TaAgRu2 (Heusler): solving for the pressure that yields a given change in volume per atom

At what pressure does TaAgRu2 (Heusler) reach a change in volume per atom of -5.2 %, to within 0.2 %? To find out, we run PBEsol calculations in VASP at several settings. You can choose from 5, 10, 15 and 20 GPa. Other settings cannot be run.

At 5 GPa, the first calculation comes out at -1.9 %. With the first run at the end of the range already too high, every remaining candidate lies on one side. The workflow picks 15 GPa and obtains -5.2 %. At 15 GPa we reach -5.2 %, so the target is met. In all, two runs were needed.